Task: find the biaxial strain in the (100) plane at which B2SbAs (P-4m2) has a minimum direct gap of 0.625 eV (tolerance 0.020 eV). Method: PBEsol, in VASP. The admissible settings are 0, +1, +2 and +3 %, and no others.

At 0 %, the first run gives 0.809 eV. Since the first run already sat at an end of the range and came out too high, every remaining candidate lies on one side of it. Next: +1 %. Result: 0.729 eV. The linear estimate is about +2.3 %, and the nearest setting available is +2 %. It gives 0.612 eV. That meets the target of 0.625 eV within the tolerance, so no further run is needed.